Aim of these runs: find the biaxial strain in the (100) plane at which the band gap of Y2Si2O7 (C2/m) comes to 5.304 eV within 0.008 eV. Method: r2SCAN, program: GPAW. The settings available to me are -3, -2, -1 and 0 %, and no others.

I start at 0 %, which gives 5.476 eV. The first run already sat at an end of the available settings and gave a value that is too high. Only one direction is left to try. I took -1 %, which gives 5.460 eV.

That moved the right way but not far enough, so I go further, to -2 %. It gives 5.391 eV. Taking the last two points as a straight line puts the target at roughly -3.3 %, so I go to -3 %, the nearest setting. It gives 5.308 eV. Close enough to 5.304 eV. I stop the search after four runs.